**Biaxial strain in the (100) plane as a control parameter for the band gap of Ca2SiO4 (Pnma)**

This protocol describes a search for the biaxial strain in the (100) plane at which the band gap of Ca2SiO4 (Pnma) equals 4.29 eV within 0.01 eV. All runs use PBEsol in GPAW 26.7.0. For this question, only the settings -2, -1, 0, +1 and +2 % are open to us in the runs.

The starting point is 0 %, with a result of 4.25 eV.

This is too low, and one point alone does not tell us which way to move. The second run, at -2 %, gives 4.29 eV.

That is close enough to the target, and no further run is needed.